A crystal with a Debye temperature of 364 K within 20 K is sought among 13 crystals of three elements. The calculations, performed one candidate at a time, employ SevenNet-0 in SevenNet. Previously calculated values of the mean nearest-neighbour distance are available for all candidates and are reported in the table that follows.

```
candidate         mean nearest-neighbour distance (Å)
TaNbC2 (P-6)                                    2.137
Fe2CoPd (P-6m2)                                 2.594
CuAuSn2 (Imm2)                                  2.697
ZrHf3Se8 (P-4m2)                                2.730
Zr5C2N3 (C2/m)                                  2.315
Al5In3O12 (P1)                                  1.933
Na3InO2 (Pmmm)                                  2.290
BeGeN2 (I-42d)                                  1.802
In4Bi3As (P-43m)                                2.826
NiSiGe (P4/mmm)                                 2.409
Al2WMo3 (P2/m)                                  2.661
Mn2Co3Ni3 (P4mm)                                2.494
YGa3N4 (Pm-3m)                                  2.252
```

For crystals of three elements, prior data suggest that the mean nearest-neighbour distance and the Debye temperature move in opposite directions: a larger mean nearest-neighbour distance mostly coincides with a lower Debye temperature. This relation is used to guide the search. We begin with TaNbC2, for which the Debye temperature comes out as 411 K. The result being too high, the search proceeds to YGa3N4, whose mean nearest-neighbour distance of 2.252 Å is larger. It returns 587 K. For YGa3N4, the value departed from the target against expectation, so the mean nearest-neighbour distance alone does not determine the outcome. The search proceeds nonetheless. With the result too high, Fe2CoPd is selected for its larger mean nearest-neighbour distance (2.594 Å). Its calculated value is 285 K. A linear estimate from the two most recent results suggests a mean nearest-neighbour distance of approximately 2.505 Å. The nearest remaining candidate is Mn2Co3Ni3, with 2.494 Å, which yields 353 K. The target is reached by Mn2Co3Ni3, which gives 353 K, after four runs in total.